## Searching crystals that contain germanium for a target Young's modulus

The aim is to find, among 13 crystals that contain germanium, one with a Young's modulus of 111.4 GPa, within a tolerance of 5.0 GPa. The calculations use SevenNet-0 in SevenNet 0.13.0 and are done one candidate at a time. We already have the formation energy of every candidate from earlier calculations. These values are:

```
candidate,formation energy (eV/atom)
HfGeO4 (Pc),-2.5913
ZrVGe4 (F222),-0.3524
Ni4Si3Ge (P2_1/m),-0.4548
Pd2SiGe (Pmn2_1),-0.5188
Li2Al2Si3GeO12 (P1),-2.6377
Mg4SiGeSn2N8 (P1),-0.6509
Ti4Ni3PtGe4 (P-43m),-0.7209
Ti3Co3Si2Ge (P-62m),-0.7767
Hf3CoPd2Ge3 (Amm2),-0.7714
Ti2MoGe2 (P4/mbm),-0.6583
Mg2SiGeN4 (P2_1),-0.9186
Ti3CoPd2Ge3 (Amm2),-0.7069
MgZnGe2O6 (R3),-1.8800
```

Earlier results for crystals that contain germanium show that those with a higher formation energy mostly have a lower Young's modulus. This guides the choice of the next candidate.

We start with Mg4SiGeSn2N8. Its Young's modulus is 178.0 GPa. The value is too high, which points to a higher formation energy. The next choice, ZrVGe4 at -0.3524 eV/atom, yields 109.3 GPa. This crystal meets the target of 111.4 GPa, and the search stops after two runs.